**Search over biaxial strain in the (100) plane for the mean nearest-neighbour distance of ZrGeO4 (I4_1/a)**

Calculations with LDA in VASP were used to find the biaxial strain in the (100) plane at which the mean nearest-neighbour distance of ZrGeO4 (I4_1/a) came to 1.8432 Å, to within 0.0005 Å. Runs were available for -1.6, -0.8, 0, +0.8 and +1.6 %, and only for these.

The first run, at 0 %, gave 1.8459 Å. The value so far was too high. Because stretching a crystal usually moves its atoms apart, the next run used -1.6 %, which gave 1.8406 Å. The straight line through the last two points crossed the target at about -0.82 %. At -0.8 %, the nearest setting, the result was 1.8432 Å. Since this met the target within the tolerance, the search was complete after three runs.

The table below lists each run described above, in chronological order.

| strain (%) | mean nearest-neighbour distance (Å) |
|---|---|
| 0 | 1.8459 |
| -1.6 | 1.8406 |
| -0.8 | 1.8432 |